This section determines, by PET-OMat-S calculations in UPET 0.3.1, the strain along [001] under uniaxial stress that brings the volume per atom of Co3Ni2Si10 (C2/m) to 12.824 Å³ with a tolerance of 0.009 Å³. The set of permitted settings is limited to -2, -1, 0, +1 and +2 %, and any run must use one of these.

The first run, at 0 %, gives 12.915 Å³. It is known that stretching a crystal usually gives it more volume. With the present value too high, the search therefore moves to −1 %, which returns 12.868 Å³. The last two points, joined by a straight line, meet the target at around −1.9 %. Taking the nearest available setting, −2 %, the result is 12.822 Å³. With this the target of 12.824 Å³ is met to within tolerance, and no further runs are needed.